### Matching a wanted Young's modulus within crystals that contain selenium: a computational search

We search 14 crystals that contain selenium for one with a Young's modulus of 36.56 GPa (to within 2.00 GPa), calculating candidates one by one with PET-MAD-S 1.6 in UPET. For each candidate, the volume per atom is already known from earlier calculations:

| candidate | structure | volume per atom (Å³) |
|---|---|---|
| Pb4SeS3 | Pmmm | 27.5 |
| Mg2Zn2TeSeS2 | Pm | 24.2 |
| Zn3Cd3Te4Se2 | Pm | 29.6 |
| CuGeAsSe | R3m | 21.9 |
| Pb3Se2S | P-3m1 | 28.6 |
| LaPd3Se4 | Pm-3n | 22.0 |
| MgCdTeSe | P3m1 | 31.1 |
| Cd4Te2SeS | P3m1 | 30.9 |
| Bi4Se3SI4 | Pm | 34.4 |
| Zn4CdSeS4 | R3m | 21.3 |
| Zn8TeSe2S5 | Pm | 21.4 |
| ZnPtSe2 | C2/m | 20.6 |
| Lu4Se3S | Pm-3m | 21.5 |
| Hg5SeS4 | R3m | 26.9 |

Among crystals that contain selenium, a larger volume per atom has mostly gone with a lower Young's modulus in earlier results. We use this to pick candidates.

ZnPtSe2 comes first, and its Young's modulus is 52.25 GPa. The result is above the target. Next is LaPd3Se4, with a larger volume per atom of 22.0 Å³, giving 78.86 GPa. Against expectation, LaPd3Se4 moved the result away from the target. The volume per atom is clearly only part of the picture, and we continue. To bring the value down, the search moves to a larger volume per atom and takes Cd4Te2SeS (30.9 Å³), which gives 39.89 GPa. A straight line through the last two results puts the target at a volume per atom of about 31.7 Å³. The closest remaining candidate is MgCdTeSe (31.1 Å³), which gives 35.73 GPa. The search ends here, since this crystal is the one that matches 36.56 GPa.